Which of 12 point defects in crystals that contain oxygen has a change in volume per atom of 2.8 %, to within 0.2 %? The change in volume per atom is calculated with SevenNet-0 in SevenNet 0.13.0, one candidate at a time.

From earlier calculations, the distance to the site's neighbours of each candidate is already known, as listed below.

```
candidate     crystal structure                      defect  mean distance to neighbours (Å)
MgCdC2O6                    R-3  Ca-doped, cell of 40 atoms                            2.314
Ta2O5                      Pmmn                       10% F                            2.099
La2MgHfO6                P2_1/c                     4.17% N                            2.271
TiNbPb2O6                P4/mmm   N-doped, cell of 30 atoms                            2.051
Ba2SrZr2SnO9               Cmmm  Cl-doped, cell of 30 atoms                            2.491
MgZn2O3                    Pmm2  La-doped, cell of 48 atoms                            2.285
LaVO4                  I4_1/amd  Zr-doped, cell of 36 atoms                            1.975
CsGaRe2O6                P4/mmm                     8.33% N                            1.851
Nb2O5                      Pbam  Cl-doped, cell of 28 atoms                            2.327
MgZnO2                   P4/mmm   F-doped, cell of 32 atoms                            2.265
WMoO6                      P4mm   H-doped, cell of 32 atoms                            1.701
ZrHf3O8                   P-4m2                    8.33% Si                            1.700
```

Among point defects in crystals that contain oxygen, a larger distance to the site's neighbours has mostly gone with a larger change in volume per atom in earlier results, and this guides which candidate to try. Starting with Zr-doped LaVO4, the calculation gives 2.2 %. The target has not been reached, and so the next choice is N-doped TiNbPb2O6, with a larger distance to the site's neighbours (2.051 Å). This gives 2.7 %. With this result we have found the crystal sought, and the search ends.